My aim was to find the share of As replaced by Sb for which the bulk modulus of Al2Ga3As4P (Cm) comes to 65.58 GPa with an accuracy of 0.80 GPa. I did this with PET-OMat-S in UPET 0.3.1. The settings available to me were 0, 25, 50, 75 and 100 %, and no others.

The first calculation was at 100 %, and the result was 49.94 GPa. I began with the extreme setting, but the value it gave was too low. All remaining settings lay on one side of it. With 50 % I obtained 56.51 GPa. To go further in the same direction, I ran 25 % next and obtained 60.04 GPa. I had moved in the right direction but was still short of the target, so my next run was at 0 %, further along. The result was 65.41 GPa. Since this lies within the tolerance, I took it as the final result and stopped.